**Reaching a target minimum direct gap in Li3As (Fm-3m) by adjusting the thickness of a film with (110) faces**

This section asks what thickness of a film with (110) faces brings the minimum direct gap of Li3As (Fm-3m) to 1.14 eV. A tolerance of 0.02 eV applies, and the calculations use PBE+D3(BJ) in VASP. The crystal structures were relaxed beforehand with PBE. No settings other than 6.5, 10.8, 15.2 and 19.5 Å can be run.

The first setting tried is 19.5 Å. It gives 1.18 eV. The first run used an extreme setting, and its value was too high. Only settings on one side therefore remain. The next run uses 10.8 Å. It gives 0.99 eV. The target is enclosed by the runs at 10.8 Å and 19.5 Å. The setting 15.2 Å lies between these and is tried next. It yields 1.13 eV. This result is within the tolerance. No further run is needed.